# Locating a crystal with a set band gap among crystals that contain zinc

Of 9 crystals that contain zinc, which reaches a band gap of 0.581 eV, within 0.080 eV? Calculations with HSEsol in VASP 6.6.1 answer this, one candidate at a time. All calculations used structures relaxed earlier with PBEsol.

Known mean atomic mass of the candidates:

```
candidate	mean atomic mass (u)
ZnSnSb2 (I-42d)	106.90
MgZn3S4 (P3m1)	43.59
Zn2GaIn3Te8 (C2)	111.84
MgZn6CdO8 (Cm)	41.06
ZnTe (P6_3mc)	96.49
MgZn2CdTe4 (P3m1)	97.23
ZnSe (rock salt)	72.18
Zn4TeSe2S (Pm)	72.39
MgZn2Hg3Te6 (P3m1)	126.87
```

For crystals that contain zinc, earlier results link a higher mean atomic mass to a smaller band gap in most cases. The choice follows this rule.

1. The search starts with Zn2GaIn3Te8, which gives 1.577 eV.
2. This is too high, so the next candidate has a higher mean atomic mass: MgZn2Hg3Te6, with 126.87 u. It gives 0.555 eV.

This is within the tolerance, and the search stops at this crystal after two runs.